## Setting the lattice parameter a of VB2 (P6/mmm) by share of V replaced by Nb

The goal is the share of V replaced by Nb at which VB2 (P6/mmm) has a lattice parameter a of 3.0707 Å, to within 0.0060 Å. Each run uses r2SCAN in VASP. Runs are possible only at 0, 33.3, 66.7 and 100 %.

At 100 %, the result is 3.1014 Å. The result is too high, and the first run sat at the edge of the range. So only one direction is left. Running 66.7 % gives 3.0678 Å. Close enough to the target of 3.0707 Å. The search ends after two runs. Between the runs, interpolation gives about 69.6 % for exactly 3.0707 Å.